# Target band gap for Bi3AsSe6 (single layer) and the strain along a shortest lattice vector under uniaxial stress that gets there

For Bi3AsSe6 (single layer), at which strain along a shortest lattice vector under uniaxial stress does the band gap come to 1.582 eV within 0.008 eV? This is settled by PBE0@PBE calculations in GPAW. These runs used structures relaxed previously with PBE. Runs can only be done at 0, +1.2, +2.4 and +4.8 %. Nothing in between is available.

At 0 % the calculation returns 1.747 eV. Value too high on the first run, at the limit of the range. With only one side left to try, +1.2 % is the obvious next step. It returns 1.715 eV.

On a straight line through the last two results, the target would lie at about +6.2 %. The nearest setting to hand is +4.8 %. It gives 1.582 eV. That is within the tolerance of the target, so the search stops here after three runs.